For Sc3Ga2N5 (I4/mmm), the share of Ga replaced by Y is varied until the calculated density equals 5.432 g/cm³ within 0.020 g/cm³. All runs use PBEsol in Quantum ESPRESSO. Calculations are available only at the settings 0, 25, 50, 75 and 100 %.

The search begins at 50 %, where the result is 5.216 g/cm³. This is too low. A single run does not show which way the setting should move, so a second run is made at 25 %. It gives 5.312 g/cm³. The last step went in the right direction but not far enough, so the next run is made further on, at 0 %. It gives 5.432 g/cm³. This is close enough to the target of 5.432 g/cm³, and the search stops.